The question is which biaxial strain in the (001) plane gives Al2O3 (Pna2_1) a density of 3.654 g/cm³, within 0.009 g/cm³. It is answered by calculations with PET-OMat-S+D3(BJ), carried out in UPET. Calculations are available only at the following settings: -2, -1, 0, +1 and +2 %.

A first calculation at 0 % gives 3.729 g/cm³. As the result to date is too high, and because stretching a crystal usually lowers its density, the search moves to +2 %. This gives 3.632 g/cm³. With the target bracketed by 0 % and +2 %, the next setting is +1 %, which lies between them. The value there is 3.678 g/cm³. No setting meets the tolerance. The neighbouring settings +1 % and +2 % give results on either side of the target of 3.654 g/cm³, but neither is close enough. The nearer is +2 %, at 3.632 g/cm³, and linear interpolation between the two places the target at about +1.5 %.